How strain along [11-20] under uniaxial stress controls the minimum direct gap of Ba2SrTi3O9 (P-3m1)

Goal of this search: a minimum direct gap of 1.83 eV for Ba2SrTi3O9 (P-3m1), with a tolerance of 0.01 eV. The setting varied is strain along [11-20] under uniaxial stress. Calculations use PBE in VASP 6.6.1. Only a limited set of settings is available. It consists of -3, -2, -1 and 0 %.

We start at -1 %. The result is 1.90 eV. Too high, then. With one run, the direction is not yet clear. We try -2 % next and get 1.83 eV. The result matches 1.83 eV within the tolerance. We stop here.